## Selecting among crystals that contain barium by maximum zone-centre phonon frequency without LO shift

Calculations with PET-OMat-S in UPET 0.3.1 are used to search 10 crystals that contain barium for one with a maximum zone-centre phonon frequency without LO shift of 783 cm⁻¹, within 20 cm⁻¹. Only one candidate is calculated at a time.

Earlier calculations provide the volume per atom for every candidate, as given in the following table.

\begin{tabular}{lrr}
\hline
candidate & structure & volume per atom (Å³) \\
\hline
BaSc2SnO6 & P4/mmm & 14.226 \\
BaV2C2 & P4mm & 18.368 \\
BaHfCr2O7 & Imma & 12.508 \\
BaSrSi4 & P-3m1 & 24.655 \\
Ba2TiSnO6 & P4/mmm & 13.914 \\
BaIrO3 & cubic perovskite & 13.614 \\
Ba2Pd5Pt5 & Cmmm & 19.707 \\
Ba3Sr3Zn2N6 & P-6 & 21.355 \\
Ba2CeWS6 & P4/mmm & 26.128 \\
Ba3Mg2Hf3As10 & Amm2 & 25.051 \\
\hline
\end{tabular}

Earlier results for crystals that contain barium show that those with a larger volume per atom mostly have a lower maximum zone-centre phonon frequency without LO shift. This is used to guide the choice of the next candidate.

For BaIrO3, taken first, the maximum zone-centre phonon frequency without LO shift comes out as 501 cm⁻¹.

As the result is too low, BaHfCr2O7 is taken next, its volume per atom of 12.508 Å³ being smaller. The calculation gives 782 cm⁻¹.

This result is within the tolerance of the target, so the search among the crystals is complete.